We seek the thickness of a film with (11-20) faces for which the calculated electron affinity of GaAlN2 (P3m1) equals 3.723 eV within 0.020 eV. All runs use LDA in CP2K. The setting can take only the values 4.8, 6.3, 7.9 and 9.5 Å, and each run uses one of these.

A first calculation at 9.5 Å gives 3.640 eV. Since the first run sat at the end of the available range and fell short of the target, the remaining candidates all lie on one side. 7.9 Å is taken next and yields 3.717 eV. Since this value is within the tolerance, no further run is needed. In total, the search took two runs.